Finding the biaxial strain in the (001) plane that gives HfNbPb2O6 (P4/mmm) the wanted volume per atom

Using PET-MAD-S 1.6 in UPET, we search for the biaxial strain in the (001) plane that gives HfNbPb2O6 (P4/mmm) a volume per atom of 13.532 Å³, within 0.030 Å³. Calculations were possible only at -1.5, -0.75, 0, +0.75 and +1.5 %.

We start at 0 %, which gives 13.693 Å³. The value so far is too high. Since stretching a crystal usually gives it more volume, the next setting should lie on the side that corrects this, so we try -0.75 %, which gives 13.553 Å³. That is close enough to the target of 13.532 Å³, and the search stops after two runs.